### Looking through crystals of space group P-4m2 that contain sulfur for a given lattice parameter a

Among 9 crystals of space group P-4m2 that contain sulfur, which one has a lattice parameter a of 4.25 Å to within 0.02 Å? We calculate the lattice parameter a with SevenNet-0 in SevenNet, taking one candidate at a time. As a guide, the following table lists the known mean atomic mass of each candidate.

| candidate | mean atomic mass (u) |
|---|---|
| Hg2SeS | 128 |
| ZrHf3S8 | 74 |
| CdZnS2 | 60 |
| Zn2SeS | 60 |
| HfSn3S8 | 66 |
| Pb2SeS | 131 |
| LuTaS4 | 81 |
| Cd2SeS | 84 |
| ZrHfS4 | 66 |

To guide the choice, we rely on earlier results for crystals of space group P-4m2 that contain sulfur: in these, a higher mean atomic mass is mostly found together with a larger lattice parameter a. Starting with ZrHf3S8, we obtain a lattice parameter a of 4.39 Å. This is too high, so the next candidate should have a lower mean atomic mass. We take CdZnS2, with a mean atomic mass of 60 u, and obtain 4.01 Å. Too low. Following the rule of thumb, we move to a higher mean atomic mass and calculate HfSn3S8 (66 u), which gives 4.24 Å. This crystal therefore meets the target of 4.25 Å within the tolerance, and the search ends after three runs.